The aim of this search is a bulk modulus of 119.59 GPa within 6.00 GPa among 10 crystals of space group Amm2 that contain germanium. The bulk modulus of each candidate was calculated individually with PET-OMAD-S in UPET. Each candidate's mean nearest-neighbour distance was already available from earlier calculations. I list them here.

\begin{tabular}{lr}
\hline
candidate & mean nearest-neighbour distance (Å) \\
\hline
La2SiGe & 2.8467 \\
TiNbGe4 & 2.6128 \\
Ti2Pd3MoGe3 & 2.5270 \\
ScZrGa2Ge2 & 2.7769 \\
PdPt5Ge3 & 2.4926 \\
Ba2Ge5Sn & 2.8503 \\
ZrWSi2Ge2 & 2.7192 \\
WGeO5 & 1.8620 \\
Ba2GeSn5 & 3.0980 \\
Pd2Pt4Ge3 & 2.5012 \\
\hline
\end{tabular}

Among crystals of space group Amm2 that contain germanium, a larger mean nearest-neighbour distance has mostly gone with a lower bulk modulus in earlier results, and I chose candidates accordingly.

The first candidate is Ba2GeSn5, whose bulk modulus comes out as 32.48 GPa. To raise the result, I turned to TiNbGe4, which has a smaller mean nearest-neighbour distance of 2.6128 Å. Its result is 122.55 GPa. The search therefore ends here, with this crystal as the one sought.